Screening films with (110) faces that contain silicon for a target surface energy

Which of 13 films with (110) faces that contain silicon has a surface energy of 2.2 J/m², to within 0.1 J/m²? To answer this, the surface energy is calculated for one candidate at a time, with PBEsol in the unnamed code.

Previous calculations provide the mean nearest-neighbour distance of each candidate, and the table below gathers them together.

| candidate | crystal structure | film | mean nearest-neighbour distance (Å) |
|---|---|---|---|
| HfTiSi2Ge2(110) | F222 | 6.4 Å | 2.4949 |
| RuSi(110) | CsCl type | 6.2 Å | 2.4834 |
| WSi2(110) | I4/mmm | 11.3 Å | 2.5341 |
| TiPdSi(110) | half-Heusler | 10.3 Å | 2.4603 |
| ThSiO4(110) | I4_1/amd | 5.0 Å | 1.7573 |
| Cs2SiF6(110) | Fm-3m | 9.4 Å | 2.0057 |
| ZrTiSi4(110) | F222 | 8.5 Å | 2.5355 |
| SiGeO4(110) | I4_1md | 8.6 Å | 1.7670 |
| TiSi2(110) | Fddd | 8.2 Å | 2.4959 |
| HfTiSi4(110) | F222 | 6.3 Å | 2.4817 |
| TiSiGe(110) | F222 | 6.3 Å | 2.4495 |
| SiS2(110) | I-42d | 11.7 Å | 2.0933 |
| K2SiF6(110) | Fm-3m | 11.4 Å | 1.9373 |

Since earlier results for films with (110) faces that contain silicon show the surface energy mostly to be higher when the mean nearest-neighbour distance is larger, the candidates are chosen with this in mind.

First, K2SiF6(110) is calculated, giving 0.2 J/m². The result is below the target. We therefore move to a larger mean nearest-neighbour distance and take ZrTiSi4(110) (2.5355 Å), which gives 2.3 J/m². This is the crystal that was sought, so the search stops after two runs.